# A search among crystals that contain strontium for a chosen band gap

The task is to identify, from 13 crystals that contain strontium, a crystal whose band gap equals 4.66 eV within 0.20 eV. I proceed candidate by candidate, calculating the band gap with rSCAN in VASP 6.6.1.

From earlier calculations, the formation energy of each candidate is already known. I list these values in the following table.

```
candidate,formation energy (eV/atom)
Sr2HfSnO6 (I4/m),-3.150
SrSnO3 (I4/mcm),-2.516
Ba4SrO5 (I4/m),-2.826
BaSrZr2O6 (R3m),-3.626
BaSrHf2O6 (Amm2),-3.745
NaSr2AsI2 (P-6m2),-1.578
SrHfO3 (I4/mcm),-3.756
KSr2AsI2 (P-6m2),-1.648
CsSr2AsI2 (P-6m2),-1.643
Sr2TiNbO6 (P4/mmm),-3.274
RbSr2AsI2 (P-6m2),-1.644
Sr2NbPbO6 (P4/mmm),-2.490
BaSrTi2O6 (Fm-3m),-3.456
```

Among crystals that contain strontium, a higher formation energy has mostly gone together with a smaller band gap in earlier results, and I let this guide my choice.

I began with BaSrHf2O6, for which the band gap comes out as 4.25 eV. This is too low, so I turned to a crystal with a lower formation energy: SrHfO3, whose formation energy is -3.756 eV/atom. It gives 4.66 eV. That matches the target of 4.66 eV, and the search among the crystals is complete.